## Identification of a crystal with a specified work function among films that contain tantalum

The following question is considered: which of 13 films that contain tantalum has a work function of 3.91 eV, within 0.03 eV? The work function is obtained with PBEsol in VASP 6.6.1, one candidate after another. The mean nearest-neighbour distance of each candidate is known from earlier calculations and is listed in the table below.

| candidate | crystal structure | film | mean nearest-neighbour distance (Å) |
|---|---|---|---|
| TaInSe2(11-20) | P-6m2 | 8.5 Å | 2.63 |
| TaW(100) | C2/m | 6.4 Å | 2.66 |
| TaNbAsP(010) | Imm2 | 6.8 Å | 2.50 |
| Ta2W2Mo(010) | Fmm2 | 6.8 Å | 2.71 |
| HfTa4C5(100) | C2/m | 18.3 Å | 2.16 |
| HfTaSi2(11-20) | R-3m | 5.5 Å | 2.51 |
| TaW2Mo3(010) | Cmm2 | 4.5 Å | 2.57 |
| TiTaNbC3(110) | I4mm | 4.4 Å | 2.13 |
| TaVC2(110) | P4/mmm | 8.6 Å | 2.06 |
| TaNb3N4(11-20) | P-6m2 | 7.4 Å | 2.09 |
| TaSi2(001) | I4/mmm | 4.1 Å | 2.51 |
| TaSnS2(11-20) | P6_3/mmc | 6.6 Å | 2.48 |
| TaC(11-20) | WC type | 9.1 Å | 2.16 |

The selection makes use of the observation, from earlier results for films that contain tantalum, that a larger mean nearest-neighbour distance is mostly accompanied by a larger work function.

1. The first candidate is HfTa4C5(100), for which a work function of 4.47 eV is obtained.
2. This result is too high, so a crystal with a smaller mean nearest-neighbour distance is taken next: TaNb3N4(11-20), with a mean nearest-neighbour distance of 2.09 Å. It gives 4.06 eV.
3. From a straight line through the two most recent results, a mean nearest-neighbour distance of about 2.06 Å is expected to meet the target. The next candidate is TaVC2(110), whose mean nearest-neighbour distance of 2.06 Å comes closest, and the result is 3.92 eV.

This crystal meets the target of 3.91 eV within the tolerance and is thus the one that was sought. The search required three runs.